### Screening single layers for a given ionisation energy

This section searches 10 single layers for a crystal with an ionisation energy of 8.325 eV, allowing a deviation of 0.100 eV. Calculations with HSE06 in the unnamed code are carried out for one candidate after another. The atomic positions and cell shapes were optimized in advance with another method, r2SCAN+rVV10. For each candidate, the band gap has already been calculated. These values are given in the table that follows.

```
candidate  band gap (eV)
PbO                 3.34
ZnMoO4              4.51
Ag2WSe4             1.87
Sn3Se3S             0.79
MnSb2F12            4.62
PdN2O6              3.65
SnTe                1.10
ScInTe3             1.27
WMoTe4              1.49
CoMoTeO6            3.39
```

The choice is guided by earlier results for single layers, in which a larger band gap was mostly accompanied by a higher ionisation energy.

Starting with SnTe, the search obtains an ionisation energy of 4.299 eV.

The result lies below the target, so the search turns to ZnMoO4, whose band gap of 4.51 eV is larger. Its calculated value is 8.791 eV.

The value exceeds the target. The next choice is PdN2O6, which has a smaller band gap of 3.65 eV, and the calculation gives 8.320 eV.

This is close enough to the target of 8.325 eV, and the search among the crystals ends here.